The maximum gap near the Fermi level of 13 point defects in crystals that contain gallium is calculated one candidate at a time, with r2SCAN in the unnamed plane-wave code, until one comes within 0.060 eV of 1.933 eV. Earlier calculations give the following values of distance to the site's neighbours for the candidates.

```
candidate      crystal structure                                                              defect  mean distance to neighbours (Å)
Ga2CuAgTe2Se2                 C2                                                              25% Zn                             2.54
Al2Ga4P5N                     C2                                          Pb-doped, cell of 36 atoms                             2.46
GaAgO2                    Pna2_1                                           S-doped, cell of 32 atoms                             2.26
Ga2SbAs                    P-4m2                                          Te-doped, cell of 32 atoms                             2.72
ZnGaNO                    Pca2_1                                           P-doped, cell of 32 atoms                             2.23
InGaZnO4                     R3m                                           V-doped, cell of 28 atoms                             2.07
LaGaO3                      R-3c                                                             4.17% P                             2.23
Al2Ga2SnO8                  C2/m                                                            6.25% Cl                             2.47
GaCd2AgTe4                 I-42m                                          Ge-doped, cell of 32 atoms                             2.75
YGa2N3                      P3m1                                          Zn-doped, cell of 24 atoms                             2.07
GaInN2                        Cm                                          Sn-doped, cell of 36 atoms                             2.10
GaCuSe2                    I-42d                                          Cd-doped, cell of 40 atoms                             2.63
GaN                        I-4m2  O-doped, −2.4% biaxial strain in the (001) plane, cell of 32 atoms                             2.00
```

Earlier results for point defects in crystals that contain gallium show that a larger distance to the site's neighbours mostly goes with a smaller maximum gap near the Fermi level. This tendency guided the choice of candidates.

For the first candidate, Sn-doped GaInN2, the maximum gap near the Fermi level comes out as 0.564 eV. This result is too low, so a crystal with a smaller distance to the site's neighbours is taken next: O-doped GaN, with 2.00 Å. It gives 1.967 eV. Its value lies within the tolerance, and it is thus the crystal sought.